At which pressure does the mean nearest-neighbour distance of K5AuI2O2 (Pbam) reach 2.64 Å, within 0.01 Å? Calculations with PET-OMat-S+D3(BJ) in UPET 0.3.1 answer this question. For this search, the permitted settings are 0, 1, 2 and 4 GPa and no others.

The search begins at 0 GPa, which gives 2.66 Å.
Because pressure usually brings the atoms closer together, a value that is too high calls for a move toward 1 GPa. The run there gives 2.64 Å.
With this, the search is complete after two runs.